Calculations with WC in GPAW 26.7.0 were used to find which of 13 films that contain zinc has an electron affinity of 3.948 eV, within 0.040 eV. We calculated one candidate at a time. Structural relaxation was carried out earlier with a separate method, r2SCAN.

The table below lists the band gap of each candidate, taken from earlier calculations.

```
candidate           crystal structure    film  band gap (eV)
LuZnCuAs2(11-20)                 P3m1   8.1 Å          0.547
HgZnTe2(11-20)                    R3m   8.9 Å          1.129
ZnSnAs2(110)                    I-42d  10.3 Å          0.299
MgZn2Te3(100)                    Imm2   8.7 Å          2.054
Mg3Zn2CdTe6(10-10)               P31m  20.1 Å          1.654
ZnCdSe2(11-20)                    R3m   6.2 Å          1.688
Zn4TeSe2S(100)                  I-42m   5.7 Å          2.048
ZnHgSeS(11-20)                   P3m1   8.1 Å          1.396
ZnCd2SeS2(100)                  I-4m2   8.1 Å          1.471
CaZn2P2(11-20)                  P-3m1   4.0 Å          1.676
Zn2BeSeS2(11-20)                 P3m1   5.6 Å          2.441
MgZnO2(010)                    Pmc2_1  16.8 Å          1.665
ZnPbS2(11-20)                     R3m   7.8 Å          1.667
```

Among films that contain zinc, a larger band gap mostly goes with a smaller electron affinity, according to earlier results. We use this to guide the search.

The first calculation, for MgZnO2(010), gave 3.389 eV.

Since the value was below the target, we chose a crystal with a smaller band gap. The choice was HgZnTe2(11-20), at 1.129 eV, which gave 3.972 eV.

It is therefore the crystal that was looked for. The search required two runs.